Selection of a crystal with a target bulk modulus from crystals with the hcp structure

Calculations with PET-OMat-S in UPET were performed for one candidate at a time, in order to identify among 11 crystals with the hcp structure one whose bulk modulus is 126.97 GPa, within 7.00 GPa. The candidates are listed below together with their mean nearest-neighbour distance, as determined in earlier calculations.

| candidate | mean nearest-neighbour distance (Å) |
|---|---|
| Zr | 3.182 |
| Co | 2.468 |
| Gd | 3.558 |
| Y | 3.537 |
| Ti | 2.879 |
| Fe | 2.407 |
| Hf | 3.132 |
| Li | 3.041 |
| Pt | 2.793 |
| Au | 2.916 |
| Cu | 2.551 |

The selection was guided by earlier results for crystals with the hcp structure, in which a larger mean nearest-neighbour distance is mostly accompanied by a lower bulk modulus. The first candidate is Zr, whose bulk modulus was calculated as 88.87 GPa. A crystal with a smaller mean nearest-neighbour distance was needed after this low value, and Au, at 2.916 Å, was calculated, giving 131.85 GPa. The result matches the target of 126.97 GPa, and the search among the crystals was ended.